The maximum zone-centre phonon frequency without LO shift of 12 crystals of space group R-3m is not yet known. One with 729.71 cm⁻¹, within 7.00 cm⁻¹, is wanted. They are calculated one at a time with HSE06 in the unnamed code.

The table below gives the mean nearest-neighbour distance of each candidate, taken from earlier calculations.

| candidate | mean nearest-neighbour distance (Å) |
|---|---|
| CoPtO2 | 1.91 |
| Ti2GaC | 2.28 |
| Nb2AlN | 2.35 |
| NiPdO2 | 1.94 |
| YHfN2 | 2.30 |
| KInSe2 | 2.92 |
| ScHfN2 | 2.25 |
| NiAuO2 | 1.99 |
| NiAgO2 | 1.99 |
| LaHfN2 | 2.35 |
| V2AlC | 2.18 |
| Ca2AuBrO2 | 2.28 |

In crystals of space group R-3m, mean nearest-neighbour distance and maximum zone-centre phonon frequency without LO shift mostly move in opposite directions, according to earlier results. So a larger mean nearest-neighbour distance points to a lower maximum zone-centre phonon frequency without LO shift. This guides the choice.

Nb2AlN goes first and gives 598.62 cm⁻¹.

That is too low. The next candidate has a smaller mean nearest-neighbour distance. It is V2AlC, at 2.18 Å, and it gives 732.20 cm⁻¹.

This crystal matches the target. The search ends after two runs.